### Looking among crystals that contain sodium for one with a given Fermi velocity

The aim is to find, among 12 crystals that contain sodium, a crystal whose Fermi velocity is 9.22 ×10⁵ m/s to within 0.20 ×10⁵ m/s. Each candidate is calculated in turn with WC using FLEUR MaX-R8.1. The geometries used here come from an earlier relaxation with PBEsol. The mean atomic mass, known beforehand for all candidates, is given in the table below.

```
candidate          mean atomic mass (u)
NaSb (P4/mmm)                     72.38
NaIn2 (I4/mmm)                    84.21
NaBi (P4/mmm)                    115.98
NaInO (P4/mmm)                    51.27
NaPb (P4/mmm)                    115.09
NaSn (P4/mmm)                     70.85
NaHg2 (P6/mmm)                   141.39
NaMoO2 (R-3m)                     37.73
NaAu2Sb (Heusler)                134.67
NaGa2 (I4/mmm)                    54.15
NaCd (Pmmn)                       67.70
Na2AgSn (F-43m)                   68.14
```

The choice of candidates is guided by earlier results for crystals that contain sodium, in which a higher mean atomic mass has mostly gone together with a higher Fermi velocity.

For the first candidate, NaBi, the calculated Fermi velocity is 10.25 ×10⁵ m/s. As the result lies above the target, the search continues with NaIn2, where the mean atomic mass is lower at 84.21 u, and obtains 9.19 ×10⁵ m/s. Since this meets the target value 9.22 ×10⁵ m/s, the search is finished.